### A wanted bulk modulus and where to find it among crystals that contain aluminium

In this example we search 11 crystals that contain aluminium for a bulk modulus of 122.93 GPa, allowing 5.00 GPa, and we calculate the bulk modulus of one candidate at a time with PBEsol in VASP.

The following table summarises the formation energy for all candidates, as obtained in earlier calculations.

| candidate | formation energy (eV/atom) |
|---|---|
| AlIn2N3 (I-4m2) | -0.461 |
| Al3InSb2As2 (Pmm2) | -0.198 |
| ZnAlSbSe (R3m) | -0.359 |
| Al2O3 (C2/m) | -3.111 |
| AlFe (CsCl type) | -0.365 |
| Al2NiRu (Heusler) | -0.684 |
| ScAlCu2O4 (P2/m) | -2.247 |
| ZnAlCo (half-Heusler) | -0.008 |
| Al3Ga5Au4 (P-43m) | -0.326 |
| YAl2Ga2InN6 (P1) | -0.970 |
| AlGaCu2O4 (Pnnm) | -1.774 |

Earlier results for crystals that contain aluminium show that those with a higher formation energy mostly have a lower bulk modulus, and this guides our choice among the candidates.

1. Our first choice is AlGaCu2O4, for which we obtain 174.70 GPa.
2. This is too high, so a crystal with a higher formation energy is chosen next: Al2NiRu, with a formation energy of -0.684 eV/atom. It gives 196.11 GPa.
3. The result for Al2NiRu moved away from the target, against the rule of thumb, so the formation energy is evidently not all that counts. We nevertheless continue the search. Since the result is too high, ZnAlCo comes next. Its formation energy of -0.008 eV/atom is higher. The calculation gives 120.61 GPa.

Since this is within the tolerance of the target, this crystal is the one we were looking for.